This page records a search for the biaxial strain in the (0001) plane that gives Na3Sb (P6_3/mmc) a minimum direct gap of 1.074 eV, within 0.005 eV. All runs were made with HSE06 in the unnamed code. All structures had been relaxed beforehand, with PBEsol. Runs may be carried out at -1.5, -0.75, 0, +0.75 and +1.5 %, and at no other settings.

A first run at 0 % gives 1.055 eV. This is too low, and with one run it is not yet known which way to go. A second run is made at -1.5 %, giving 1.096 eV. The last two runs are joined by a straight line, which meets the target at about -0.70 %. The nearest setting, -0.75 %, gives 1.077 eV. With this, the target of 1.074 eV is met within the tolerance, and the search is ended.